At what share of Al replaced by Ta does the volume per atom of AlB2 (P6/mmm) reach 9.019 Å³, within 0.030 Å³? We answer this with PBE calculations in ABINIT. The settings open to us are limited to 0, 33.3, 66.7 and 100 %.

The first run, at 33.3 %, gives 8.858 Å³. This falls short of the target. To find the direction, a second run at 0 % was needed, and it gives 8.597 Å³. The last two points, joined by a straight line, meet the target at about 54 %. We used 66.7 %, the nearest setting, which gives 9.035 Å³. That falls within the tolerance, which ends the search after three runs.

The full sequence of runs is set out below in the order in which they were made.

```
share replaced (%)  volume per atom (Å³)
33.3                               8.858
0                                  8.597
66.7                               9.035
```